At what share of Ti replaced by Nb does the longitudinal speed of sound of TiC (rock salt) reach 8.66 km/s, within 0.07 km/s? We answer this with PBEsol calculations in Quantum ESPRESSO. Runs are limited to 0, 25, 50 and 100 %, and no intermediate settings are available.

A first calculation is made at 50 % and gives 9.41 km/s. This is too high, and a single run does not show which way to go, so a second run is made at 100 %. It gives 8.68 km/s. The deviation from the target is now within the tolerance. In all, two runs were made.